Among 11 films that contain indium, I looked for one with a band gap of 1.04 eV to within 0.03 eV, running PBEsol in VASP on one candidate after the other. Earlier calculations give the mean nearest-neighbour distance for every candidate, listed below.

```
candidate,crystal structure,film,mean nearest-neighbour distance (Å)
GaInBi2(001),P-4m2,9.6 Å,2.98
InCuAgSn(100),Pmn2_1,4.1 Å,2.61
InN(110),–,"11 Å, In at the surface",2.12
AlIn4Sb5(100),Imm2,9.1 Å,2.76
SrIn2P2(11-20),P6_3/mmc,4.1 Å,2.57
AlInP2(110),–,"8 Å, Al at the surface",2.48
GaInN2(010),Cm,10.1 Å,1.96
GaIn2Sb2As(11-20),P3m1,8.8 Å,2.64
AlIn2Cu3O6(100),C2/m,5.1 Å,1.90
In3Sb2P(11-20),P3m1,6.7 Å,2.68
InSn(010),C2/m,8.2 Å,3.17
```

For films that contain indium, earlier results link a larger mean nearest-neighbour distance to a smaller band gap in most cases. This is used to pick the next candidate.

The search begins with AlIn4Sb5(100), which gives 0.72 eV. Too low. The next candidate is AlInP2(110), whose mean nearest-neighbour distance is smaller at 2.48 Å, and it gives 0.00 eV. This run on AlInP2(110) did not follow the expected trend, so the mean nearest-neighbour distance is not the only thing that counts. The search continues. To bring the value up, the next candidate has a smaller mean nearest-neighbour distance: AlIn2Cu3O6(100) (1.90 Å). The result is 1.06 eV. That result is within the tolerance of the target, so this is the crystal the search was after.